LaAl2BiO6 (I-42m): adjusting the strain along [100] under uniaxial stress to reach a given minimum direct gap

In this exercise we ask at which strain along [100] under uniaxial stress the minimum direct gap of LaAl2BiO6 (I-42m) reaches 3.329 eV, within 0.004 eV. We answer the question with LAK calculations in VASP. Before these calculations, all structures were relaxed with a different method, r2SCAN. The calculations in this exercise can only be run at the following settings: -0.75, 0, +0.75 and +1.5 %.

As a starting point we take 0 %, and the result is 3.386 eV. Because the result is too high and a single run says nothing about the direction, we add a run at +0.75 %. The result is 3.357 eV.

Fitting a straight line through the last two runs, we expect the target at about +1.47 %, so the next run is at +1.5 %, the nearest possible setting. It gives 3.331 eV. Since the value now falls within the tolerance, no further runs are needed, and the search finishes after three runs.

Here are all the runs from this section, listed in the order they were carried out.

```
strain (%)	minimum direct gap (eV)
0	3.386
0.75	3.357
1.5	3.331
```